Among 11 crystals of space group R-3m, I searched for one with a density of 7.911 g/cm³, within 0.400 g/cm³. The calculations used MACE-MPA-0 in MACE, one candidate per run.

Below is the mean atomic mass of each candidate, known before the search.

| candidate | mean atomic mass (u) |
|---|---|
| IrRu | 147 |
| CoNi3Si8 | 38 |
| TaMoB2 | 75 |
| TaWB2 | 97 |
| NaPd2O3 | 47 |
| CdPb6Se7 | 136 |
| BSb | 66 |
| Zn2SeS | 60 |
| CrMoC2 | 43 |
| Si3Sn | 51 |
| MoB2 | 39 |

The choice was guided by earlier results for crystals of space group R-3m. In those, a higher mean atomic mass mostly came with a higher density. The search began with TaWB2. That gives 13.781 g/cm³. The result is above the target. I moved to a crystal with a lower mean atomic mass, CrMoC2 with 43 u. It comes out at 7.638 g/cm³. This is the one. The search among the crystals stops here.